Finding a chosen minimum direct gap among films that contain oxygen

The target is a minimum direct gap of 3.6 eV, within 0.1 eV. There are 12 films that contain oxygen to choose from. Candidates are calculated one by one, using PBE+D3(BJ) in CP2K 2026.2.

For each candidate, the mean nearest-neighbour distance has already been calculated. The values are collected below.

\begin{tabular}{lrrr}
\hline
candidate & crystal structure & film & mean nearest-neighbour distance (Å) \\
\hline
NaLaO2(11-20) & R-3m & 5.4 Å & 2.3427 \\
ZnO(10-10) & wurtzite & 11.2 Å & 1.9403 \\
CeO2(111) & fluorite & 6.3 Å & 2.3421 \\
SiO2(110) & rutile & 11.9 Å & 1.7344 \\
Bi2TeO2(101) & I4/mmm & 11.3 Å & 2.4506 \\
LaBiSe2O(100) & P4/nmm & 8.2 Å & 2.5409 \\
GeSnO4(100) & P-42\_1m & 9.2 Å & 1.9197 \\
In2Si2O7(110) & C2/m & 5.1 Å & 1.7341 \\
GeO2(0001) & P3\_121 & 9.6 Å & 1.7508 \\
LiGaO2(110) & P4/mmm & 8.5 Å & 1.9662 \\
TeO2(001) & P4\_32\_12 & 9.3 Å & 1.9512 \\
Zn3SO2(100) & Imm2 & 5.2 Å & 1.9841 \\
\hline
\end{tabular}

Among films that contain oxygen, a larger mean nearest-neighbour distance mostly goes with a smaller minimum direct gap. Earlier results show this. We use it to pick the next candidate.

The first candidate is SiO2(110). Its minimum direct gap comes out at 3.8 eV. Too high. The next candidate needs a larger mean nearest-neighbour distance. That is GeO2(0001), at 1.7508 Å. Its result is 3.6 eV. The search ends here. This crystal is the one sought.